Determination of the share of Sn replaced by Sb at which IrSn2 (fluorite) attains a given lattice parameter a

Calculations with SevenNet-l3i5 in SevenNet 0.13.0 are used to determine the share of Sn replaced by Sb at which the lattice parameter a of IrSn2 (fluorite) equals 6.4506 Å, within 0.0010 Å. The settings at which a calculation may be performed are restricted to 0, 6.25, 12.5 and 25 %.

A first run is made at 6.25 %, and a value of 6.4434 Å is obtained. A value below the target is obtained, and a second point is needed to see the trend. At 12.5 %, the result is 6.4509 Å. This is within the tolerance, and the search is ended.